**Screening of crystals with the rutile structure for a target band gap**

Which of 12 crystals with the rutile structure has a band gap of 5.8 eV, within 0.4 eV? The band gap is calculated with HSE06 in VASP 6.6.1, one candidate at a time. The geometries used here had been relaxed with PBE.

Known values of the mean atomic mass are given for all candidates in the following table.

| candidate | mean atomic mass (u) |
|---|---|
| ZnF2 | 34.5 |
| WO2 | 71.9 |
| HfO2 | 70.2 |
| PbI2 | 153.7 |
| CaF2 | 26.0 |
| MnF2 | 31.0 |
| PbBr2 | 122.3 |
| RuO2 | 44.4 |
| VF2 | 29.6 |
| CdF2 | 50.1 |
| IrO2 | 74.7 |
| MgF2 | 20.8 |

In earlier results for crystals with the rutile structure, the mean atomic mass and the band gap mostly change in opposite directions: a higher mean atomic mass is accompanied by a smaller band gap. The choice of candidates follows this trend. A first calculation is made for CdF2, giving 4.9 eV. The value falls short of the target. Next, ZnF2 is chosen for its lower mean atomic mass (34.5 u), and 5.9 eV is obtained. The target, 5.8 eV, is met by this crystal, which is therefore the one sought.